Finding a crystal of the right shear modulus among crystals of three elements

The question is which of 10 crystals of three elements has a shear modulus of 7.5 GPa to within 0.9 GPa. The shear modulus is obtained candidate by candidate from PBE+D3(BJ) calculations in VASP 6.6.1.

Earlier calculations provide the volume per atom for each of the candidates, which we collect in the table below.

```
candidate	volume per atom (Å³)
SiPbS4 (P-4m2)	23.325
Mg2Br3Cl (Cm)	25.356
WTeS (P6_3mc)	20.405
HfPI (P3m1)	26.063
Sn4Se5S3 (Cm)	24.650
GeSeS (P-3m1)	20.808
CuIBr (P-4m2)	28.119
MgZnBr4 (C2/m)	25.791
HfTiS4 (P-3m1)	19.853
HfTaSe4 (P2/m)	22.384
```

For crystals of three elements, earlier results indicate that the volume per atom and the shear modulus mostly move in opposite directions, with a larger volume per atom going with a lower shear modulus. We let this guide the search. GeSeS is calculated first, and its shear modulus is 20.6 GPa. The value is too high. A larger volume per atom should help, so we take SiPbS4, whose volume per atom is 23.325 Å³, and obtain 15.6 GPa. Taking the last two results as points on a straight line places the target at a volume per atom near 27.403 Å³. With 28.119 Å³, CuIBr is the nearest remaining candidate. It gives 7.2 GPa. This is the crystal we were looking for, so the search ends here after three runs.